I want the mean nearest-neighbour distance of Si2Ge2Sn (R3m) to come to 2.422 Å, within 0.002 Å, and I search for the pressure that achieves this with PBE calculations in the unnamed plane-wave code. Runs are available at 0, 1, 2 and 4 GPa and at no other setting.

I start at 0 GPa and get 2.467 Å. With the value too high, I look at what we know: pressure usually brings the atoms closer together. This points me to 1 GPa, and that run gives 2.454 Å. According to a linear estimate from the last two runs, about 3.5 GPa should hit the target. The nearest available choice is 4 GPa. It yields 2.422 Å. This meets the target of 2.422 Å within the tolerance, and the search stops.